At which biaxial strain in the (0001) plane does the in-plane stress of Ga4Te2SeS (P3m1) come to -1.13 GPa, within 0.20 GPa? This is answered by PBE+D3(BJ) calculations carried out in GPAW. Runs are restricted to -2.4, -1.2, +1.2 and +2.4 %, and no other settings can be used.

Starting at +2.4 %, the result is 2.01 GPa. It is known that more stretching needs more tensile stress. With the current value too high, -1.2 % was therefore chosen next, and -1.17 GPa was obtained. Since the target is reached within the tolerance, the search is complete.